## Choosing a crystal with a set ionisation energy from a group of films with (100) faces

Among 10 films with (100) faces, the aim was to find one with an ionisation energy of 7.433 eV, within 0.100 eV. Each candidate was calculated separately with HSE06 in VASP. The crystal structures used here had been relaxed beforehand with PBEsol. The following table gives the band gap of the candidates, which had been calculated earlier.

| candidate | crystal structure | film | band gap (eV) |
|---|---|---|---|
| Zn5TeSeS3(100) | Imm2 | 7.9 Å | 2.5 |
| Te5Se(100) | C2 | 5.9 Å | 0.6 |
| Al4GaAs5(100) | I-4 | 13.5 Å | 1.1 |
| BaAl2Te4(100) | I422 | 8.5 Å | 2.9 |
| In3SbP2(100) | I-4m2 | 6.5 Å | 0.7 |
| Cs2SnBrCl5(100) | I4mm | 14.8 Å | 3.6 |
| SnO2(100) | – | 11 Å, O at the surface | 2.1 |
| AgIO4(100) | I-42m | 10.4 Å | 1.8 |
| LiMgAs(100) | P4/nmm | 7.9 Å | 0.7 |
| ZrHfSe4(100) | I-4m2 | 7.9 Å | 1.1 |

Earlier results showed a trend for films with (100) faces: those with a larger band gap mostly had a higher ionisation energy. This guided which candidate was tried.

I started with Al4GaAs5(100), which gave 5.296 eV. To bring the value up, a candidate with a larger band gap was needed. The choice was BaAl2Te4(100), at 2.9 eV, and its result was 6.001 eV. The value was too low. The next candidate therefore had a larger band gap: Cs2SnBrCl5(100), with 3.6 eV, which gave 7.929 eV. In total, three runs were made. Judging from the results and the rule used for the search, the band gap of the wanted crystal was expected to lie between 2.9 eV and 3.6 eV. None of the remaining candidates had a band gap in this range, so the search ended there. The closest value had been 7.929 eV, obtained for Cs2SnBrCl5(100).